## The shear modulus across crystals that contain bismuth: finding a match to a target

Using PBEsol in VASP, we calculate the shear modulus of 13 crystals that contain bismuth one at a time until one comes to 13.0 GPa, within 2.0 GPa. For reference, the table below lists the formation energy of every candidate, taken from earlier calculations.

\begin{tabular}{lrr}
\hline
candidate & structure & formation energy (eV/atom) \\
\hline
NaTiSnBiO6 & R3 & -2.070 \\
LiBiH6 & R-3 & 0.441 \\
BiVO4 & I4\_1/a & -2.049 \\
Sc3BiO6 & R3 & -3.016 \\
BiSb & R3m & -0.014 \\
MgAgBi & half-Heusler & -0.153 \\
Al3BiSbAs & P3m1 & -0.099 \\
Ca3BiN & Pm-3m & -1.118 \\
Li2ScBiS4 & C2/m & -1.285 \\
Na6BiSb & P-6m2 & -0.402 \\
BiSb6As & R3m & 0.022 \\
NbVBi2O8 & I-4m2 & -2.079 \\
Li9Bi2Sb & Immm & -0.597 \\
\hline
\end{tabular}

Earlier results for crystals that contain bismuth show that those with a higher formation energy mostly have a lower shear modulus. This guides the choice of the next candidate.

The search begins with NaTiSnBiO6, which gives 68.1 GPa. To bring the value down, we pick LiBiH6, whose formation energy of 0.441 eV/atom is higher. This yields 12.4 GPa. So this crystal is the answer, matching 13.0 GPa closely enough.